Which of 11 crystals of space group Amm2 has a mean nearest-neighbour distance of 3.06 Å, to within 0.04 Å? To find out, the mean nearest-neighbour distance is calculated for one candidate at a time with LDA in CP2K.

For every candidate, the mean atomic mass is known in advance:

\begin{tabular}{lr}
\hline
candidate & mean atomic mass (u) \\
\hline
Al4AsP3 & 34 \\
AlBP2 & 25 \\
Al2B2SbN3 & 30 \\
ZrMoH & 63 \\
Mg6SnSb & 48 \\
AlB5As6 & 44 \\
Al2In2SbP3 & 62 \\
Si7Sn & 39 \\
Ca2InSb & 79 \\
KYCu2O4 & 40 \\
Ti3Al4Mo3 & 54 \\
\hline
\end{tabular}

Previous results for crystals of space group Amm2 suggest a useful rule: where the mean atomic mass is higher, the mean nearest-neighbour distance is mostly larger too. The search makes use of this. First up is Ti3Al4Mo3: its mean nearest-neighbour distance comes out at 2.50 Å. To bring the value up, the next choice has a higher mean atomic mass: Ca2InSb, at 79 u, giving 3.05 Å. This is the crystal being sought, so the search ends here.